The target is a volume per atom of 12.07 Å³ for ScInSi2O7 (C2). A deviation of up to 0.02 Å³ is acceptable. We change the biaxial strain in the (010) plane and calculate with SevenNet-l3i5 in SevenNet 0.13.0. Keep in mind that only a few settings are available. They are -2, -1, 0, +1 and +2 %.

First we try -2 %. We obtain 11.91 Å³. The current value is too low. Here the physics helps, since stretching a crystal usually gives it more volume. The next setting is therefore 0 %. It gives 12.14 Å³. From the last two runs, a linear estimate gives about -0.6 %. The nearest available setting is -1 %. It yields 12.02 Å³. We are left with two neighbouring settings, -1 % and 0 %. Their results enclose the target, 12.07 Å³. Still, neither is close enough. The best we have is -1 %, which gives 12.02 Å³. A linear estimate puts the target at about -0.6 %.

Here are all the runs from this text, one per row, in the order they were made.

| strain (%) | volume per atom (Å³) |
|---|---|
| -2 | 11.91 |
| 0 | 12.14 |
| -1 | 12.02 |